**Reaching a chosen mean nearest-neighbour distance in Nb2PdS6 (single layer) by adjusting biaxial strain in its plane**

We want to find the biaxial strain in its plane at which Nb2PdS6 (single layer) attains a mean nearest-neighbour distance of 2.423 Å, to within 0.001 Å. This is done with a series of calculations using MACE-MPA-0 in MACE. The calculations, however, can only be carried out at -2, -1, 0, +1 and +2 %, and at no other settings.

We begin at +1 %, where the calculation yields 2.428 Å.

The result up to this point is too high. It is known that stretching a crystal usually moves its atoms apart, so the setting has to be shifted accordingly, and with 0 % the calculation gives 2.421 Å.

No available setting reaches the target. The two neighbouring settings 0 % and +1 % bracket 2.423 Å, yet both results miss it by more than the tolerance. Of these, 0 % comes closest with 2.421 Å, and a linear interpolation places the target at about +0.3 %.